The question is which of 8 crystals of space group P-31m has a degree of spin polarisation near the Fermi level of 66.8 %, within 4.0 %. The degree of spin polarisation near the Fermi level is calculated for one candidate at a time with HSE06 in the unnamed plane-wave code.

The mean atomic mass is already known for every candidate and is listed below.

| candidate | mean atomic mass (u) |
|---|---|
| CaCo2O6 | 28.2 |
| Mn2Ir7 | 161.7 |
| Fe2Ir7 | 161.9 |
| CaIr2O6 | 57.8 |
| Ni2Rh7 | 93.1 |
| Fe7Ni2 | 56.5 |
| Mn2N | 41.3 |
| CaRh2O6 | 38.0 |

In earlier results for crystals of space group P-31m, those with a higher mean atomic mass have mostly had a lower degree of spin polarisation near the Fermi level, and this guides the choice here.

For the first candidate, Ni2Rh7, the calculated degree of spin polarisation near the Fermi level is 3.9 %.

As the result lies below the target, the search continues with CaCo2O6, where the mean atomic mass is lower at 28.2 u, and obtains 100.0 %.

A linear estimate from the last two results points to a mean atomic mass of roughly 50.6 u. The nearest remaining crystal is Fe7Ni2 (56.5 u), and its result is 31.4 %.

The last two results, joined by a straight line, suggest a mean atomic mass of about 41.9 u. That makes Mn2N the next choice, with 41.3 u, and it returns 66.7 %.

This is the one we were after, which ends the search after four runs.